### Films that contain phosphorus selected by their electron affinity

We ask which of 13 films that contain phosphorus has an electron affinity of 4.029 eV, within 0.040 eV. The electron affinity is calculated with HSE06@PBE in GPAW, one candidate at a time. Before these calculations, the crystal structures had been relaxed with PBEsol. Each candidate's band gap is known from earlier calculations. These values are shown below.

| candidate | crystal structure | film | band gap (eV) |
|---|---|---|---|
| AlIn2SbP2(100) | Imm2 | 8.4 Å | 1.6 |
| Ga2AsP(100) | P-4m2 | 9.8 Å | 1.4 |
| Ga2InP3(100) | Imm2 | 7.9 Å | 2.0 |
| GaP(11-20) | wurtzite | 11.5 Å | 2.2 |
| Al3AsP2(11-20) | P3m1 | 7.8 Å | 2.0 |
| Al5AsP4(100) | I-4 | 8.7 Å | 1.2 |
| ZnGaPS(11-20) | R3m | 5.7 Å | 2.0 |
| Al2InAs2P(010) | Cm | 8.1 Å | 1.9 |
| Al2GaInP4(11-20) | P3m1 | 5.9 Å | 1.8 |
| BeSnP2(110) | I-42d | 7.6 Å | 1.3 |
| AlGa2As2P(100) | I-4m2 | 4.0 Å | 2.4 |
| NaLiAsPN4(100) | I-4 | 12.4 Å | 2.3 |
| AlIn2P3(100) | Imm2 | 8.1 Å | 2.1 |

Earlier results for films that contain phosphorus show that those with a larger band gap mostly have a smaller electron affinity. This trend guides the choice among the candidates.

For BeSnP2(110), the first candidate, the calculated electron affinity is 4.347 eV.

As the value is too high, the next candidate should have a larger band gap. For AlIn2SbP2(100), with 1.6 eV, the calculation gives 3.702 eV.

From a linear estimate based on the last two results, the target should lie at a band gap near 1.4 eV. The nearest remaining candidate, Ga2AsP(100) at 1.4 eV, gives 4.037 eV.

The search thus ends with this crystal, which matches the target of 4.029 eV within the tolerance. In total it took three runs.